Among 11 crystals that contain nitrogen, one with a band gap of 2.2 eV within 0.1 eV is sought. PBEsol calculations in Quantum ESPRESSO, one candidate at a time. The mean nearest-neighbour distance of the candidates, from earlier calculations:

\begin{tabular}{lrr}
\hline
candidate & structure & mean nearest-neighbour distance (Å) \\
\hline
Hf2GeN4 & Pm & 1.9471 \\
ZrHfSi3GeN8 & Pm & 1.8080 \\
ScGa2N3 & I-4m2 & 1.9839 \\
ScGaIn2N4 & R-3m & 2.2254 \\
Ti2Mo2CN & Cmmm & 2.0591 \\
VMo2N3 & P6\_3/mmc & 2.1021 \\
Zr2Ti2CN3 & R-3m & 2.1930 \\
YScGa4N6 & Cm & 1.9823 \\
TaNb2N3 & C2/m & 2.1553 \\
ScAl4GaN6 & P3m1 & 1.9148 \\
YIn2N3 & Immm & 2.3195 \\
\hline
\end{tabular}

Previous results for crystals that contain nitrogen mostly pair a larger mean nearest-neighbour distance with a smaller band gap, and candidates are chosen accordingly. First candidate: Ti2Mo2CN, 0.0 eV. Since the result falls short, the next pick has a smaller mean nearest-neighbour distance: ZrHfSi3GeN8 at 1.8080 Å, yielding 2.2 eV. Close enough to 2.2 eV, so this is the crystal sought.